Question: what pressure gives MgCd4O5 (Cm) a lattice parameter a of 11.48 Å, within 0.02 Å? The runs below use PET-OMAD-S+D3(BJ) as implemented in UPET. I can run calculations only at the following settings: 0, 2.5, 5 and 10 GPa.

At 0 GPa, the result is 11.56 Å. The value so far is too high. Since pressure usually shortens the lattice parameters, I moved to 5 GPa, which gives 11.41 Å. Fitting a straight line to the last two runs, I expect the target near 2.7 GPa. The run at 2.5 GPa, the nearest option, gives 11.48 Å. This result lies within the tolerance of the target, and I stop after three runs.